**Search among films with (100) faces for a given surface energy**

This search looks for a surface energy of 0.63 J/m², within 0.04 J/m², among 13 films with (100) faces. Each candidate is calculated in turn, using CHGNet 0.3.0+D3(BJ) in the chgnet package. Below is the mean nearest-neighbour distance for each candidate. These values come from earlier calculations.

```
candidate      crystal structure    film  mean nearest-neighbour distance (Å)
YSc2InN4(100)              I-4m2   9.3 Å                                2.211
GeSnO4(100)              P-42_1m   9.2 Å                                1.906
HfGeO4(100)                 Cmmm   6.5 Å                                1.886
SrTiO3(100)               I4/mcm   8.2 Å                                2.010
Ag2Se(100)            P2_12_12_1   9.0 Å                                2.568
LuTiClO3(100)               C2/m   4.8 Å                                2.039
MgZnO2(100)               Pmn2_1   8.3 Å                                1.944
Sc2InN3(100)                C2/m  14.4 Å                                2.183
Si2GeN4(100)              P2_1/m  13.5 Å                                1.738
Al4GaAs5(100)               Imm2   6.0 Å                                2.426
ScInO3(100)                 C2/m  17.3 Å                                2.083
MgSiN2(100)               Pna2_1  13.3 Å                                1.800
SiGeO4(100)                 Cmmm  12.3 Å                                1.778
```

The choice follows a trend seen in earlier results for films with (100) faces. When the mean nearest-neighbour distance is larger, the surface energy is mostly lower. The first candidate is LuTiClO3(100). Its surface energy comes out as 0.88 J/m². Above the target, so we move to a larger mean nearest-neighbour distance. Sc2InN3(100) has 2.183 Å and gives 1.48 J/m². Against the rule of thumb, Sc2InN3(100) moved away from the target. Other factors than mean nearest-neighbour distance matter too. We go on. To bring the result down, we pick a crystal with a larger mean nearest-neighbour distance, namely Ag2Se(100) at 2.568 Å. The calculation gives 0.63 J/m². This is the one that was looked for. The search stops after three runs.